Goal: find, among 11 crystals of space group I-4m2, a crystal with an elastic constant C33 of 148.84 GPa, within 3.00 GPa. We run PBEsol in VASP 6.6.1 on one candidate at a time.

From earlier calculations we already know the volume per atom for every candidate. The table lists them.

```
candidate   volume per atom (Å³)
Al3Ga2As4P                22.316
YFeNiSi2                  14.408
GaIn2Sb3                  32.581
Ge5C                      18.775
BeCd2Se3                  24.024
GaIn2Bi3                  35.821
GaIn2As3                  26.338
AlIn4As5                  27.079
Al3Sb2As                  27.092
Be2Cd3TeS4                21.582
AlIn2As3                  26.315
```

Looking at earlier results for crystals of space group I-4m2, we see that a larger volume per atom usually comes with a lower elastic constant C33. That tells us where to look. Starting with GaIn2As3, the result is 87.35 GPa. This is too low. A crystal with a smaller volume per atom is next. This is Ge5C, with a volume per atom of 18.775 Å³. It gives 148.59 GPa. This crystal fits, and the search ends after two runs.